The task is to find, among 11 crystals that contain tungsten, a crystal whose longitudinal speed of sound is 4.655 km/s within 0.200 km/s. Each candidate is calculated in turn with PBE, using the unnamed plane-wave code. Before the search, the mean nearest-neighbour distance of each candidate is known from previous calculations, as listed below.

| candidate | structure | mean nearest-neighbour distance (Å) |
|---|---|---|
| WSiGe | Pmmn | 2.64 |
| WPbO4 | I4_1/amd | 1.93 |
| Nb2CrWN2 | P4mm | 2.12 |
| CrW2O9 | Cmmm | 1.86 |
| WMoN2 | P6_3/mmc | 2.18 |
| WSi2 | I4/mmm | 2.61 |
| Tl2WCl6 | Fm-3m | 2.64 |
| NbCrW2P2 | P4mm | 2.53 |
| HfWSiC | Pmmm | 2.41 |
| TiVW2 | P2/m | 2.66 |
| W2MoO9 | Cmmm | 1.91 |

Among crystals that contain tungsten, a larger mean nearest-neighbour distance mostly goes with a lower longitudinal speed of sound, as earlier results show. The search uses this to pick candidates.

We start with CrW2O9 and obtain 7.612 km/s. The value exceeds the target. A crystal with a larger mean nearest-neighbour distance is next, HfWSiC with 2.41 Å, and it gives 4.757 km/s. This crystal is the one sought, and the search ends.